### Solving for strain along [001] under uniaxial stress: the transverse strain of AgGaS2 (I-42d)

For AgGaS2 (I-42d), we search for the strain along [001] under uniaxial stress at which the transverse strain equals 0.3 % within 0.1 %. All runs use PBEsol in the unnamed plane-wave code. Only -1.5, -0.75, +0.75 and +1.5 % are available as settings for the runs.

We start at +1.5 % and obtain -0.6 %. The current result is too low. We use the fact that a crystal that is stretched in one direction usually shrinks across it and choose +0.75 % as the next setting. This run gives -0.3 %. The linear estimate from the last two runs points to about -0.75 %. We run at -0.75 %, the closest available setting, and obtain 0.3 %. That is close enough to the target 0.3 %, and the search ends. It takes three runs in total.